Finding the biaxial strain in the (0001) plane that gives BaTiO3 (R3m) a desired minimum direct gap

At which biaxial strain in the (0001) plane does the minimum direct gap of BaTiO3 (R3m) come to 2.555 eV, within a tolerance of 0.020 eV? To answer this, a series of RPBE calculations was run in PySCF. The geometries were not relaxed anew here, but taken from an earlier relaxation with PBEsol. Calculations are available only at -1, 0, +1 and +2 %, so the answer can be given only in terms of these settings.

The first setting tried is 0 %, which gives 2.712 eV. Since the result is too high and the direction of change is not yet known, a second run is carried out at +2 %, which yields 2.921 eV.

From a straight line through the last two results, the target should be reached at about −1.5 %, and the run at the nearest available setting, −1 %, yields 2.555 eV. No further calculation is required, as this result already lies within the tolerance.

All of the calculations mentioned in this section are gathered in the following table, which preserves the order in which they were made.

```
strain (%)  minimum direct gap (eV)
0                             2.712
2                             2.921
−1                            2.555
```